Which of the crystals of three elements reaches the wanted Young's modulus

This search goes through 12 crystals of three elements to find a Young's modulus of 154 GPa, within 8 GPa. One candidate is calculated at a time, using PET-OMAD-S in UPET. For each candidate, the mean nearest-neighbour distance is already known from previous calculations. The table lists these values.

```
candidate	mean nearest-neighbour distance (Å)
Ca4Te3Se (Pm-3m)	3.098
ZrVSi2 (Pmc2_1)	2.490
TiNb7N8 (Cmmm)	2.152
LiTa2Mo (Heusler)	2.732
RbMgBi (P4/nmm)	3.242
Sr2TeSe (P4/mmm)	3.210
MgCdAg2 (Heusler)	2.850
TaNb2P3 (Fdd2)	2.515
LiCoO2 (R-3m)	1.950
Zn3CdS4 (P-43m)	2.353
ZnSnAs2 (Amm2)	2.494
AlNiCu (Imm2)	2.488
```

In crystals of three elements, as earlier results show, the Young's modulus mostly falls as the mean nearest-neighbour distance rises: a larger mean nearest-neighbour distance goes with a lower Young's modulus. This guides the search. The first calculation, for TiNb7N8, gives 352 GPa. Too high. The search moves to a larger mean nearest-neighbour distance and takes MgCdAg2 (2.850 Å). Its result is 60 GPa. A straight line through the last two results reaches the target at a mean nearest-neighbour distance near 2.625 Å. Next is LiTa2Mo, closest at 2.732 Å, which gives 150 GPa. The result meets the target value 154 GPa. This crystal is the one sought, found after three runs.